The question is which of 11 films with (11-20) faces has a surface energy of 0.275 J/m², within 0.060 J/m². Candidates were calculated one after another with PBE using the unnamed plane-wave code. The following table gives the mean nearest-neighbour distance of the candidates, taken from earlier calculations.

```
candidate            crystal structure    film  mean nearest-neighbour distance (Å)
Al2BiAs(11-20)                    P3m1  12.8 Å                                 2.54
La2ScFeO6(11-20)                 P-6m2   5.7 Å                                 2.02
Zn2Hg3Te3Se2(11-20)                R3m   6.7 Å                                 2.63
PdPtF6(11-20)                      R-3   5.3 Å                                 1.93
CdPbTe2(11-20)                    R-3m  11.2 Å                                 2.97
AlGa2In2Sb5(11-20)                 R3m   6.8 Å                                 2.74
Zr2SnC(11-20)                 P6_3/mmc   5.1 Å                                 2.40
Al2Ga3Sb5(11-20)                   R3m   4.4 Å                                 2.64
ScNbC2(11-20)                     R-3m   6.4 Å                                 2.09
GaAg2Sn(11-20)                   P-6m2   4.8 Å                                 2.75
LiCuS(11-20)                  P6_3/mmc   9.7 Å                                 2.30
```

Among films with (11-20) faces, a larger mean nearest-neighbour distance has been found in earlier results to go mostly with a lower surface energy, and the choice of candidates was guided accordingly.

1. The first candidate is ScNbC2(11-20), whose surface energy was calculated as 2.767 J/m².
2. As the value exceeded the target, CdPbTe2(11-20), whose mean nearest-neighbour distance is larger at 2.97 Å, was calculated next and gave 0.286 J/m².

Since the result corresponds to the target of 0.275 J/m², this crystal was taken as the one sought.